Finding the biaxial strain in the (0001) plane that gives FeCo (WC type) a chosen volume per atom

The task is to find the biaxial strain in the (0001) plane at which the volume per atom of FeCo (WC type) reaches 11.289 Å³, within 0.010 Å³. We answer this with MEAM calculations in LAMMPS 22 Jul 2025. In this workflow the setting can take the values -1.5, -1, -0.5 and 0 % and nothing in between.

Our first setting is 0 %. The result is 11.431 Å³. So far the result is too high, and stretching a crystal usually gives it more volume. The search therefore moves to -0.5 %, on the side that corrects this, and obtains 11.359 Å³.

Drawing a straight line through the last two results, we expect the target near -0.99 %. We run the closest available setting, -1 %, and get 11.287 Å³. Since this is close enough to 11.289 Å³, within the tolerance, no further runs are needed. The search took three runs in total.

The table below lists every run described above, in the order in which it was made.

```
strain (%)  volume per atom (Å³)
0                         11.431
-0.5                      11.359
-1                        11.287
```